The question for this entry: which of 11 crystals that contain aluminium has a band gap of 5.2 eV, within 0.1 eV? We calculate the band gap with r2SCAN in VASP, one candidate at a time. Before starting, it helps to have the mean nearest-neighbour distance of each candidate at hand. These values come from earlier calculations:

```
candidate     structure  mean nearest-neighbour distance (Å)
Al3GaP4              Cm                                 2.37
MnAlRe             I4mm                                 2.50
ScAl2GaIn2N6         Cm                                 1.97
YScAlInN4          P2/m                                 2.20
AlAgS2             Amm2                                 2.30
ScAl2GaAs4       P4/mmm                                 2.64
Al3CuAs2Se2       P-4m2                                 2.43
Al4Co2Pt             Cm                                 2.48
SrAl2B2O7           R32                                 1.55
Al2SnPbO6         I-42m                                 2.00
Al3InO4            Amm2                                 1.93
```

Earlier results tell us that for crystals that contain aluminium, the band gap is mostly smaller when the mean nearest-neighbour distance is larger. That guides the choice here.

The first candidate is Al3GaP4. Its band gap comes out as 1.9 eV.

To bring the value up we choose a smaller mean nearest-neighbour distance: Al3InO4 has 1.93 Å and gives 2.4 eV.

Below target, so we go to SrAl2B2O7, whose mean nearest-neighbour distance is smaller at 1.55 Å. Result: 5.3 eV.

This is close enough to the target of 5.2 eV, and the search ends with this crystal after three runs.